You vary the pressure for Pb3IF5 (Cmc2_1) until its density comes to 8.34 g/cm³ within 0.04 g/cm³. The calculations run in Quantum ESPRESSO with PBEsol. For this task, you pick your runs from 0, 1.5, 3 and 4.5 GPa and from nothing else.

A first calculation at 0 GPa gives 7.89 g/cm³. The current value is too low. From physics we know that pressure raises the density, so 3 GPa is the sensible next choice. It yields 8.42 g/cm³. The runs at 0 GPa and 3 GPa enclose the target. The next run, at 1.5 GPa in between, yields 8.21 g/cm³. No setting reaches the target of 8.34 g/cm³. The neighbouring settings 1.5 GPa and 3 GPa give results on either side of it, but neither lies within the tolerance. The closer one is 3 GPa, with 8.42 g/cm³. A straight line between the two results crosses the target at about 2.4 GPa.

For reference, the table below repeats each run from this section in the order in which it was performed.

| pressure (GPa) | density (g/cm³) |
|---|---|
| 0 | 7.89 |
| 3 | 8.42 |
| 1.5 | 8.21 |